Finding the biaxial strain in its plane that gives ScSbSe3 (single layer) a chosen minimum direct gap

This entry seeks the biaxial strain in its plane at which ScSbSe3 (single layer) has a minimum direct gap of 1.54 eV. A deviation of 0.01 eV is accepted. The runs use r2SCAN in VASP. The permitted settings are -0.8, 0, +0.8 and +1.6 %. Runs at other settings are not possible.

The search starts at 0 %. The value there is 1.60 eV. This is too high. One run does not show which way to go. A second run at −0.8 % gives 1.63 eV. A linear estimate from the last two runs puts the target near +1.60 %. The run is made at +1.6 %, the closest setting. The result is 1.54 eV. The result matches the target of 1.54 eV within the tolerance. The search stops after three runs.